## Finding the share of Se replaced by S at which Pb2TeSe (Cm) reaches a target band gap

To determine at which share of Se replaced by S the band gap of Pb2TeSe (Cm) comes to 0.501 eV (within 0.007 eV), we performed a series of LDA calculations with GPAW. The crystal structures used in these calculations had previously been relaxed at the r2SCAN level. Runs can be carried out only at 0, 33.3, 66.7 and 100 %, with no intermediate settings.

A first calculation at 66.7 % gives a value of 0.517 eV. Being too high, this value called for a second run to establish the direction, and at 33.3 % we find 0.481 eV. Between the neighbouring settings 33.3 % and 66.7 %, the result passes through the target of 0.501 eV, yet neither of them lies within the tolerance. The setting 66.7 % comes closest, giving 0.517 eV, and a straight line between the two results reaches the target at about 52 %.